## A search among point defects in crystals that contain selenium for a given change in volume per atom

To find a crystal among 11 point defects in crystals that contain selenium whose change in volume per atom equals −0.91 % within 0.10 %, we calculated the change in volume per atom candidate by candidate using rev-vdW-DF2 in CP2K. For each candidate, the distance to the site's neighbours obtained in earlier calculations is given in the table below.

```
candidate   crystal structure                                                              defect  mean distance to neighbours (Å)
TaSn2Se4S2               P3m1                                           N-doped, cell of 36 atoms                            2.036
TiPtTe2Se2                 Pm                                           S-doped, cell of 24 atoms                            2.433
PtSeS                   P-3m1                                          Ga-doped, cell of 24 atoms                            2.551
In2TeSe                   R3m                                          As-doped, cell of 28 atoms                            2.682
Sn3Se4S2                   Cm                                           I-doped, cell of 27 atoms                            3.117
TaSnSe2S2                P3m1                                                              25% Cl                            2.627
TaWSe2S2                 P3m1                                                               25% P                            2.325
TaMoSe2S2               P-6m2  Sb-doped, −3% biaxial strain in the (0001) plane, cell of 24 atoms                            2.795
TaMo3Se2S6                 Pm                                                            8.33% As                            2.608
NbMoSeS3                 P3m1                                          Br-doped, cell of 24 atoms                            2.687
TiWSe4                  P-6m2                                          Nb-doped, cell of 24 atoms                            2.611
```

Earlier results for point defects in crystals that contain selenium show that those with a larger distance to the site's neighbours mostly also have a larger change in volume per atom, and this trend guided the choice among the candidates. The search started with I-doped Sn3Se4S2, whose change in volume per atom comes out as 3.58 %. As the value lies above the target, the search continued with S-doped TiPtTe2Se2, which has a smaller distance to the site's neighbours of 2.433 Å and gives −0.84 %. This candidate is accordingly the crystal in question, which brought the search to an end.